Objective: one of 10 crystals of space group P3m1 with a maximum zone-centre phonon frequency without LO shift of 441.5 cm⁻¹, to within 7.0 cm⁻¹. Method: PET-MAD-S 1.6+D3(BJ) in UPET, one candidate per run. The mean nearest-neighbour distance of the candidates, known from previous calculations, is listed below.

| candidate | mean nearest-neighbour distance (Å) |
|---|---|
| GeSnSe3S | 2.593 |
| GaInP2 | 2.401 |
| TiAsCl | 2.489 |
| GaAlP2 | 2.354 |
| TiSnSe4 | 2.629 |
| Al3As2P | 2.403 |
| MgIBr | 2.771 |
| ZnHgAsI | 2.594 |
| Zn2NCl | 2.031 |
| SnSeS | 2.628 |

Previous results for crystals of space group P3m1 establish a tendency for the maximum zone-centre phonon frequency without LO shift to be lower where the mean nearest-neighbour distance is larger. The search makes use of this.

1. Starting with GeSnSe3S, the maximum zone-centre phonon frequency without LO shift is 341.9 cm⁻¹.
2. The value falls short of the target. Al3As2P, whose mean nearest-neighbour distance is smaller at 2.403 Å, is calculated next. It gives 437.3 cm⁻¹.

The crystal therefore matches the target of 441.5 cm⁻¹ within tolerance, after two runs.